Here's the question. We have 12 crystals that contain molybdenum. Which one has a maximum zone-centre phonon frequency without LO shift of 302 cm⁻¹, within 30 cm⁻¹? We calculate the maximum zone-centre phonon frequency without LO shift with PBEsol in VASP 6.6.1, one candidate at a time.

The table lists the mean atomic mass for each candidate. We have those numbers already.

\begin{tabular}{lr}
\hline
candidate & mean atomic mass (u) \\
\hline
NbMoSiC (Pmm2) & 57.2 \\
RuMo (Pmma) & 98.5 \\
Al2RhMo (P4/mmm) & 63.2 \\
KAlMo2O8 (P-3m1) & 32.2 \\
Ta2Mo3 (I4/mmm) & 129.9 \\
WMoO6 (P4mm) & 47.0 \\
CsMo2BiO8 (P-3m1) & 55.1 \\
Al3Mo2 (I4/mmm) & 54.6 \\
Tl2MoO6 (P-31m) & 66.7 \\
TiRu2Mo (P4/mmm) & 86.5 \\
TiCo2MoSi2 (Pmc2\_1) & 53.0 \\
TaMoN2 (P4/mmm) & 76.2 \\
\hline
\end{tabular}

Here is a useful trend. Among crystals that contain molybdenum, when the mean atomic mass is higher, the maximum zone-centre phonon frequency without LO shift is mostly lower. Earlier results show this. We follow it.

The first run is TaMoN2, and it gives 481 cm⁻¹.

Above target. Next is TiRu2Mo, whose mean atomic mass is higher, at 86.5 u. We get 284 cm⁻¹.

That matches 302 cm⁻¹. This is the one. It took two runs.